Target: a density of 3.20 g/cm³ for SiC (zinc blende), within 0.01 g/cm³. Parameter: biaxial strain in the (111) plane. Method: WC in ABINIT 10.8.3. Calculations are available only at the following settings: -0.5, 0, +0.5 and +1 %.

Run 1 at 0 % gives 3.23 g/cm³. Stretching a crystal usually lowers its density, and the value so far is too high. The next run accordingly uses +1 % and yields 3.17 g/cm³. A straight line through the last two runs reaches the target at about +0.50 %. The nearest available setting is +0.5 %, which gives 3.20 g/cm³. The deviation from the target is within the tolerance, which ends the search.